**A search through crystals that contain gallium for a wanted longitudinal speed of sound**

Which of 10 crystals that contain gallium has a longitudinal speed of sound of 6.8 km/s, within 0.1 km/s? To answer this, the longitudinal speed of sound was calculated one candidate at a time using PBEsol in the unnamed plane-wave code.

Each candidate is listed below together with its mean atomic mass, which was known in advance.

| candidate | structure | mean atomic mass (u) |
|---|---|---|
| Al2GaBiAs2 | P3m1 | 80 |
| LaSc2GaO6 | R3 | 39 |
| Na2GaCoO4 | C2/m | 30 |
| Al4GaN5 | I-4 | 25 |
| GaCuSeS | Cc | 61 |
| NbGaCl6 | R-3 | 47 |
| Ga4Cu2P2SeS3 | C2 | 54 |
| Ga3InAs2P2 | Pm | 67 |
| Ga2CuAgTe2S2 | C2 | 79 |
| AlGa4Co5 | P4/mmm | 60 |

Earlier results for crystals that contain gallium show that those with a higher mean atomic mass mostly have a lower longitudinal speed of sound, and this trend was used to guide the choice of candidates. I started with AlGa4Co5, and its longitudinal speed of sound comes out as 6.0 km/s. Since the result is too low, I chose a crystal with a lower mean atomic mass next, namely Ga4Cu2P2SeS3 (54 u), and it gives 5.5 km/s. Contrary to the rule of thumb, the result for Ga4Cu2P2SeS3 went away from the target, showing that the mean atomic mass is not all that counts, and so the search carries on. Since the result is too low, I chose a crystal with a lower mean atomic mass next, namely LaSc2GaO6 (39 u), and it gives 6.8 km/s. Since this result lies within the tolerance, this crystal is the one being looked for, and the search was complete after three runs.